Which of 14 point defects in crystals that contain nitrogen comes to a substitution energy of 2.6 eV, within 0.2 eV, was determined through successive MACE-MPA-0 calculations in MACE 0.3.16, one candidate per run. For each candidate, the change in volume per atom had already been calculated. These values are as follows.

\begin{tabular}{lrrr}
\hline
candidate & crystal structure & defect & change in volume (\%) \\
\hline
MoN & P6\_3/mmc & Ga-doped, cell of 32 atoms & 0.6 \\
Hf3AlN & Cmcm & O-doped, cell of 30 atoms & -0.1 \\
GeN2 & Pa-3 & O-doped, cell of 24 atoms & 1.5 \\
AcN & wurtzite & La-doped, cell of 36 atoms & -1.2 \\
Si3Ge3N8 & P-6 & Al-doped, cell of 28 atoms & 1.6 \\
ZrHfTiN3 & Imm2 & C-doped, cell of 30 atoms & 0.2 \\
Al3GaIn2N6 & P3m1 & P-doped, cell of 36 atoms & 3.9 \\
TaNbCN & P3m1 & Se-doped, cell of 36 atoms & 3.0 \\
Sc3Ga2InN6 & Cm & Hg-doped, cell of 48 atoms & 0.6 \\
Al3P2N & C222 & Si-doped, cell of 24 atoms & 6.7 \\
Y2ScAlN4 & R-3m & Si-doped, cell of 32 atoms & 8.5 \\
Hf3CN2 & P-3m1 & P-doped, cell of 24 atoms & 3.0 \\
AlGa2N3 & Immm & Ti-doped, cell of 30 atoms & 0.6 \\
Ge3N4 & P6\_3/m & Mn-doped, cell of 42 atoms & 0.3 \\
\hline
\end{tabular}

Earlier results for point defects in crystals that contain nitrogen show that those with a larger change in volume per atom mostly have a higher substitution energy, and this trend guided the choice.

For O-doped Hf3AlN, the first crystal calculated, the substitution energy is -1.4 eV. Since the value falls short of the target, the next candidate is P-doped Al3GaIn2N6, whose change in volume per atom is larger at 3.9 %. Its result is 2.3 eV. Too low a value calls for a larger change in volume per atom, so Si-doped Al3P2N, with 6.7 %, follows and gives 3.6 eV. The search ended without a match. Taken together, the results and the rule that guided the search place the sought crystal at a change in volume per atom between 3.9 % and 6.7 %, yet none of the remaining candidates falls within that interval. The closest value obtained was that of P-doped Al3GaIn2N6, at 2.3 eV.